The question is which of 15 crystals that contain palladium has a maximum zone-centre phonon frequency without LO shift of 237.10 cm⁻¹, within 7.00 cm⁻¹. I calculated the maximum zone-centre phonon frequency without LO shift one candidate at a time with PET-OMat-S in UPET.

For each candidate, the mean nearest-neighbour distance is known from earlier calculations and is shown below.

| candidate | structure | mean nearest-neighbour distance (Å) |
|---|---|---|
| Fe2CoPd | P-6m2 | 2.5213 |
| Co2Pd | P-3m1 | 2.4927 |
| Fe9Pd2Pt | Cmmm | 2.6243 |
| SrZrPd2Bi2 | R3m | 2.8102 |
| CoPd2Si6 | I4/mmm | 2.4124 |
| Co3Ni2Pd3 | Pmm2 | 2.5514 |
| MnFeNi5Pd | Amm2 | 2.4958 |
| Mn2CdPdSb2 | R3m | 2.7069 |
| Ti3NiPd4Si8 | Pm | 2.4329 |
| Ti2AlPd2P | R3m | 2.5440 |
| MnCoPd2 | C2/m | 2.6660 |
| Ce4Cu2AuPd | Pmmm | 2.9553 |
| TiPdSi2 | Pmmm | 2.6704 |
| Cd4Pd3 | C2/m | 2.7568 |
| Al4NiPd | P4/mmm | 2.4911 |

I chose the next candidate using a trend from earlier results: for crystals that contain palladium, a larger mean nearest-neighbour distance mostly means a lower maximum zone-centre phonon frequency without LO shift. First I calculated Co2Pd and got 281.31 cm⁻¹. With the value too high, the next candidate is Co3Ni2Pd3, with a larger mean nearest-neighbour distance (2.5514 Å). It yields 236.09 cm⁻¹. So this crystal is the answer, after two runs.